To find which of 12 crystals of space group R3m that contain tellurium reaches a maximum atomic spin moment of 2.76 μB (within 0.09 μB), candidates were run one by one with PBEsol in GPAW 26.7.0.

Earlier calculations give the density of states near the Fermi level for every candidate, as listed below.

| candidate | DOS within 0.2 eV of the Fermi level (states/eV per atom) |
|---|---|
| FeCuTeSe | 0.730 |
| CoPdTeO | 0.665 |
| CrCdTe2 | 0.492 |
| CrAgTeSe | 0.439 |
| CrAgTe2 | 0.188 |
| MnCuTeSe | 0.332 |
| ZnCoTe2 | 0.671 |
| KVTe2 | 0.979 |
| CdCoTe2 | 0.761 |
| ZnFeTe2 | 1.330 |
| CrGeTeSe | 0.343 |
| Co3Sn2TeSe | 0.643 |

Within crystals of space group R3m that contain tellurium, the density of states near the Fermi level and the maximum atomic spin moment have tended to move in opposite directions: those with a higher density of states near the Fermi level mostly have a smaller maximum atomic spin moment. This informs the choice.

A first calculation for FeCuTeSe returns 2.49 μB.

That is too low, so a crystal with a lower density of states near the Fermi level is next: Co3Sn2TeSe, with a density of states near the Fermi level of 0.643 states/eV per atom. It gives 0.23 μB.

Against expectation, Co3Sn2TeSe lands further from the target. Density of states near the Fermi level alone does not decide the outcome, and the search goes on. Next, CrAgTe2, picked for its lower density of states near the Fermi level of 0.188 states/eV per atom because the last value was too low. It returns 2.84 μB.

That matches the target of 2.76 μB, and the search ends after three runs.